Question: at which share of Sc replaced by In does the mean nearest-neighbour distance of ScN (rock salt) reach 2.3318 Å, within 0.0050 Å? Calculations with PBE in the unnamed plane-wave code answer it. The accessible settings are limited to 0, 25, 50, 75 and 100 %.

Starting at 100 %, the result is 2.3534 Å. An extreme setting was tried first, and its value is too high. The search therefore moves to the remaining side, starting with 75 %, which yields 2.3324 Å. The result is close enough to 2.3318 Å, and the search is complete after two runs.